Exercise: search 10 crystals that contain gallium for an effective hole mass of 0.29 mₑ. The tolerance is 0.01 mₑ. We calculate one candidate at a time with PBEsol in GPAW. Before these calculations, all structures had been relaxed with r2SCAN.

Earlier calculations give the band gap of each candidate. The table below lists these values.

```
candidate            band gap (eV)
Al2GaInSb4 (P1)              0.343
ZnGaInTe4 (I-4)              0.939
YGa2InN4 (I-4)               1.326
Al2Ga2SbAs2P (Ama2)          0.703
Al2Ga4AsP5 (P1)              1.487
AlGa2As3 (Cc)                0.917
Al4GaInAs2P4 (C2)            1.374
Al2GaSb2As (Imm2)            0.522
Ga5As4P (Cm)                 0.699
Al2Ga4As5P (P1)              1.068
```

We can use a trend found in earlier results for crystals that contain gallium. In these crystals, the effective hole mass is mostly larger where the band gap is larger. That guides our choice.

1. First we take Al2GaSb2As. Its effective hole mass is 0.12 mₑ.
2. Too low. Next comes Al2Ga2SbAs2P, with a larger band gap of 0.703 eV. It yields 0.17 mₑ.
3. We draw a straight line through the last two results. It reaches the target near a band gap of 1.137 eV. The closest candidate left is Al2Ga4As5P (1.068 eV), which gives 0.18 mₑ.
4. That value is too low. A larger band gap should help, so we try Al4GaInAs2P4 (1.374 eV). The result is 0.26 mₑ.
5. The last result lies below the target. We pick Al2Ga4AsP5, since its band gap of 1.487 eV is larger. Its result is 0.29 mₑ.

The value 0.29 mₑ for Al2Ga4AsP5 lies within the tolerance. So Al2Ga4AsP5 is the answer, found after five runs.